# The volume per atom of V2H (I4_1/amd) as a function of biaxial strain in the (001) plane

Calculations with PBEsol, run in Quantum ESPRESSO 7.5, were set up to find the biaxial strain in the (001) plane at which the volume per atom of V2H (I4_1/amd) reached 9.03 Å³, give or take 0.02 Å³. Only a fixed set of settings was available for the simulations: -3, -2, -1 and 0 %.

Starting at 0 %, the calculation returned 9.30 Å³.

With the current value too high, the search drew on a basic fact: stretching a crystal usually gives it more volume. Following it, the next run was made at -1 % and gave 9.17 Å³.

The last two runs, joined by a straight line, pointed to roughly -2.1 %. At -2 %, the closest setting on offer, the result was 9.04 Å³.

That settled it. The result lay within the tolerance, and three runs had been enough.